## Finding the pressure that gives TiIr3 (Cu3Au type) a target mean nearest-neighbour distance

We determine the pressure at which TiIr3 (Cu3Au type) has a mean nearest-neighbour distance of 2.707 Å. The tolerance is 0.001 Å. Calculations use MS-B86bl as implemented in VASP 6.6.1. Calculations are available only at 0, 2, 4, 6 and 8 GPa.

We start at 0 GPa. This gives 2.713 Å.

The result to date is too high. The next step follows from the fact that pressure usually brings the atoms closer together. Setting 2 GPa gives 2.707 Å.

This agrees with the target within the tolerance, and the search ends.